We want the density of RbNbO3 (Amm2) to come to 5.334 g/cm³, give or take 0.010 g/cm³, and we look for the biaxial strain in the (001) plane that does this. Each run is a PET-MAD-S 1.6 calculation in UPET 0.3.1. Only -1, 0, +1 and +2 % can be chosen as settings for a run.

At 0 %, the starting point, the result is 5.414 g/cm³.
At this point the value is too high. Recall that stretching a crystal usually lowers its density. Following this, we move to +2 %, which gives 5.251 g/cm³.
A linear estimate from the last two runs puts the target near +1.0 %. We run at +1 %, the closest available setting, and get 5.333 g/cm³.
With this, we are within the tolerance of the target, and no further runs are needed.